We have 12 crystals that contain cadmium, and we want the one whose band gap comes to 0.367 eV, give or take 0.050 eV. Each candidate gets its own LDA calculation in CP2K. We took the structures as relaxed with PBE and did not relax them again.

Here is the mean atomic mass of each candidate, known before the search starts.

\begin{tabular}{lr}
\hline
candidate & mean atomic mass (u) \\
\hline
ZnCdSn2O4 (Pm) & 59.90 \\
ZnCdIN (R3m) & 79.67 \\
ZnCd2SeS2 (P3m1) & 72.22 \\
CdS (P6\_3mc) & 72.23 \\
Mn2CdHg (Heusler) & 105.72 \\
LaTlCdMoO6 (F-43m) & 64.76 \\
CdSnTe3 (R3m) & 122.78 \\
Mg2Zn2CdO5 (R3m) & 37.18 \\
Zn4CdSnO6 (Cm) & 49.05 \\
MgCd (Pmma) & 68.36 \\
CdO (P6\_3mc) & 64.20 \\
AlInCdO4 (Imma) & 45.46 \\
\hline
\end{tabular}

To choose the next candidate, we lean on earlier results for crystals that contain cadmium, which show that those with a higher mean atomic mass mostly have a smaller band gap. The first candidate is ZnCdSn2O4, which gives 0.654 eV. Too high. ZnCd2SeS2, whose mean atomic mass is 72.22 u, is higher in mean atomic mass and gives 0.359 eV. This is the one, so we stop the search here.